I looked for a crystal among 9 films with (100) faces with an ionisation energy of 5.725 eV, give or take 0.050 eV. Each candidate was calculated in turn with TPSS in VASP 6.6.1. I used structures that had already been relaxed with PBE.

The table below gives the band gap of each candidate, taken from earlier calculations.

```
candidate,crystal structure,film,band gap (eV)
ZnHg2Te3(100),Imm2,9.1 Å,0.954
Ga4SbAsP2(100),–,"8 Å, Sb at the surface",1.463
SiSn(100),Pmma,"10.5 Å, H-capped",0.938
Ga2AsP(100),–,"8 Å, As at the surface",1.645
SiGe(100),Pmma,"15.8 Å, H-capped",0.860
Cd5TeSe4(100),I-4m2,8.9 Å,1.337
SrSnN2(100),P4/nmm,8.0 Å,0.246
TaSi2BiO8(100),I-4m2,10.3 Å,2.444
ZnCd2Se3(100),I-4m2,4.3 Å,2.115
```

The choice follows a trend seen earlier among films with (100) faces, where a larger band gap mostly goes with a higher ionisation energy.

First candidate: TaSi2BiO8(100), with 6.620 eV. That is too high, so next is a crystal with a smaller band gap: Ga2AsP(100), with 1.645 eV. It gives 5.367 eV. A straight line through the last two results puts the target at a band gap of about 1.873 eV. The nearest candidate left is ZnCd2Se3(100) (2.115 eV), and it gives 5.735 eV. That is close enough to 5.725 eV, so the search ends with this crystal.